Among 10 crystals of space group I-4m2, we search for a formation energy of -0.97 eV/atom, with a tolerance of 0.10 eV/atom. The formation energy is calculated for one candidate after another, with PBE in VASP.

For each candidate, the mean nearest-neighbour distance is already known from earlier calculations. The table shows these values.

```
candidate  mean nearest-neighbour distance (Å)
GaIn4As5                                 2.631
Ga5Sb4As                                 2.641
TaNbO4                                   2.020
Al3P2N                                   2.178
Cd2HgSe2S                                2.639
TaNbB2O8                                 1.577
Zn5Se3S2                                 2.417
MnCoB2                                   1.962
Hf2Ge3Sn                                 2.647
Mg5Se3S2                                 2.524
```

Earlier results for crystals of space group I-4m2 show a trend. Those with a larger mean nearest-neighbour distance mostly have a higher formation energy. I used this to choose the next candidate.

The first candidate is Hf2Ge3Sn. Its formation energy comes out as 0.29 eV/atom. Since the result is too high, we look for a smaller mean nearest-neighbour distance. Al3P2N has 2.178 Å. Its result is -0.66 eV/atom. A linear estimate from the last two results gives a mean nearest-neighbour distance of about 2.025 Å. TaNbO4 is the closest of the remaining candidates, with 2.020 Å. It gives -2.57 eV/atom. At this point no candidate is left to try in the expected range. The search rule and the earlier results put the mean nearest-neighbour distance of the wanted crystal between 2.020 Å and 2.178 Å. The closest we found was Al3P2N, at -0.66 eV/atom. The search ends without a crystal that fits.